The question addressed was at what share of Sr replaced by Ba the lattice parameter b of Sr2ZnS3 (Pnma) would be 4.045 Å, with a tolerance of 0.003 Å. It was answered by a series of PET-MAD-S 1.6+D3(BJ) calculations in UPET. Runs were possible only at the following settings: 0, 12.5, 62.5, 87.5 and 100 %.

The first run, at 100 %, gave 4.237 Å.

Because the opening run sat at an extreme of the range and its result exceeded the target, the search continued from the one side left open. Setting 62.5 % was tried next and yielded 4.143 Å.

A linear estimate from the last two runs placed the target near 23 %. The run was made at the closest available setting, 12.5 %, and gave 4.053 Å.

The change was in the right direction but insufficient, so the setting was moved on to 0 %, which gave 4.045 Å.

This value satisfied the tolerance set for the target, and the search finished after four runs in total.